We need the biaxial strain in the (0001) plane that brings the mean nearest-neighbour distance of ScInO3 (R32) to 2.089 Å, within 0.002 Å. Runs are made with PBEsol in Quantum ESPRESSO. Results can be obtained only for 0, +1, +2 and +3 %.

The first run is at +1 %. It gives 2.101 Å. The value so far is too high. Since stretching a crystal usually moves its atoms apart, the next setting is 0 %. It gives 2.090 Å. 2.090 Å at 0 % is close enough to 2.089 Å. The search ends after two runs.